It is asked which of 8 crystals of space group Pmma has a transverse speed of sound of 3.281 km/s, within 0.100 km/s. The transverse speed of sound is calculated with MACE-MPA-0 in MACE for one candidate at a time.

The candidates are listed below together with their mean atomic mass, which is already known.

| candidate | mean atomic mass (u) |
|---|---|
| PdPt3SiGe | 132 |
| VWB4 | 46 |
| TaVB4 | 46 |
| AlHgNO | 64 |
| FeCoNi2 | 58 |
| AlMoN2 | 38 |
| ZrAlFe4 | 57 |
| MgZnSnO4 | 39 |

For crystals of space group Pmma, a higher mean atomic mass has mostly been found to go with a lower transverse speed of sound in earlier results, and the choice of the next candidate is guided accordingly.

1. The search begins with AlHgNO, and its transverse speed of sound is found to be 2.147 km/s.
2. To raise the result, a crystal with a lower mean atomic mass is required, and MgZnSnO4, with 39 u, is selected. It gives 3.184 km/s.

The target of 3.281 km/s is met within the tolerance, and the search among the crystals ends here.